The task is to find the strain along [001] under uniaxial stress at which the volume per atom of TaSnSe4 (P2/m) reaches 24.458 Å³, within 0.020 Å³. We answer this with PBE+D3(BJ) calculations in VASP 6.6.1. Runs can only be done at the following settings: 0, +1.5, +3 and +4.5 %.

The first setting is 0 %, which gives 24.209 Å³. It helps to remember that stretching a crystal usually gives it more volume. Our value is too low, so +3 % is the next setting on the right side, and it gives 24.468 Å³. That is close enough to 24.458 Å³, and the search ends after two runs. For the record, interpolation between runs gives about +2.88 % for exactly 24.458 Å³.